**Finding the biaxial strain in the (001) plane that gives Ta3Al5 (Pmmm) a wanted density**

We want the density of Ta3Al5 (Pmmm) to come to 8.476 g/cm³, within 0.020 g/cm³, by changing the biaxial strain in the (001) plane. Calculations with PBE in CP2K show when it does. Only the settings -2, -1, 0, +1 and +2 % are available for runs.

The first run, at 0 %, gives 8.620 g/cm³. Because stretching a crystal usually lowers its density, a value that is too high points to +2 %. That run gives 8.446 g/cm³.

The target lies between the results at 0 % and +2 %, so we try +1 %, which lies between them. It gives 8.527 g/cm³. Here the search ends without a match. The results for +1 % and +2 % bracket 8.476 g/cm³, but neither is close enough. The best available is +2 %, giving 8.446 g/cm³. Straight-line interpolation puts the target at about +1.6 %.